### Searching crystals of space group P-6m2 for a given Fermi velocity

One of 13 crystals of space group P-6m2 is to be found whose Fermi velocity is 3.133 ×10⁵ m/s, to within 0.200 ×10⁵ m/s. LAK calculations in VASP 6.6.1 treat one candidate at a time. The geometries come from a prior relaxation with PBE.

The table lists the known mean atomic mass of each candidate.

```
candidate	mean atomic mass (u)
HfMoN2	75.6
TaNbN2	75.5
OsBC	71.0
ZrMoN2	53.8
Co2NiPd	70.7
CoBC	27.3
ZrHfN2	74.4
AlCo2Ni	50.9
HfWN2	97.6
ZrCrN2	42.8
FeNi2Pt	92.1
Fe2BiP	87.9
NbCrN2	43.2
```

For crystals of space group P-6m2, a higher mean atomic mass has mostly gone with a higher Fermi velocity in earlier results, and the choice follows this.

Starting with NbCrN2, the calculation gives 1.839 ×10⁵ m/s.

The value falls short of the target, so the choice moves to a higher mean atomic mass. ZrMoN2 (53.8 u) gives 2.109 ×10⁵ m/s.

The last two results give a linear estimate of about 94.0 u for the mean atomic mass. Among the rest, FeNi2Pt (92.1 u) is nearest. It gives 3.029 ×10⁵ m/s.

This matches the target of 3.133 ×10⁵ m/s, so this crystal is the one sought. The search ends after three runs.